# Search among crystals with the spinel structure for a given minimum direct gap

Among 8 crystals with the spinel structure, we search for one with a minimum direct gap of 1.3 eV, within 0.1 eV. Candidates are calculated one at a time with r2SCAN in VASP 6.6.1. For all candidates, the mean atomic mass is known beforehand:

| candidate | mean atomic mass (u) |
|---|---|
| Ga2CdS4 | 54.30 |
| Y2CdSe4 | 86.59 |
| In2CdO4 | 58.01 |
| In2CdS4 | 67.18 |
| Li2MoO4 | 24.83 |
| CdAl2O4 | 32.91 |
| Y2CdS4 | 59.78 |
| In2CdSe4 | 93.99 |

Among crystals with the spinel structure, a higher mean atomic mass has mostly gone with a smaller minimum direct gap in earlier results. The search uses this as a guide. The minimum direct gap of Li2MoO4, the first candidate, comes out as 4.4 eV. Since the value exceeds the target, Y2CdSe4 follows, with a higher mean atomic mass (86.59 u) and a result of 1.1 eV. Since the value falls short of the target, In2CdS4 follows, with a lower mean atomic mass (67.18 u) and a result of 1.9 eV. Search outcome: none found. The rule guiding the search, together with the values obtained so far, points to a mean atomic mass from 67.18 u to 86.59 u. None of the remaining candidates lies in this interval. The nearest value, 1.1 eV, was obtained for Y2CdSe4.